### Finding among crystals of three elements a crystal with a given minimum optical phonon frequency

Which of 11 crystals of three elements has a minimum optical phonon frequency of 107.97 cm⁻¹, within 3.00 cm⁻¹? The minimum optical phonon frequency is calculated for one candidate at a time with PBEsol in the unnamed plane-wave code. For each candidate, the volume per atom is already known from previous calculations and is listed below.

| candidate | volume per atom (Å³) |
|---|---|
| Pt3Ru3W2 (P-6m2) | 14.4 |
| CsNa3S2 (C2/m) | 28.4 |
| K5CuSb2 (R-3m) | 34.9 |
| MgGa3Ni4 (R-3m) | 12.2 |
| HfTa2C3 (P-3m1) | 11.3 |
| Ba2SnO4 (I4/mmm) | 16.2 |
| LaAl2As2 (P-3m1) | 22.0 |
| K2Na3I5 (I4/mmm) | 37.2 |
| SrAl2Ga2 (P-3m1) | 23.5 |
| Al3GaSb4 (R3m) | 29.0 |
| Pt8Si3Ge (P2/m) | 15.6 |

Previous results for crystals of three elements point to a common trend, in which candidates with a larger volume per atom mostly have a lower minimum optical phonon frequency. This trend is used to pick the next candidate.

The first crystal to be calculated is Pt8Si3Ge, and the result is 43.46 cm⁻¹.

The last result falls short of the target, so HfTa2C3 is calculated next, with a smaller volume per atom of 11.3 Å³. It gives 108.15 cm⁻¹.

That meets the target of 107.97 cm⁻¹ within the tolerance, and the search stops after two runs.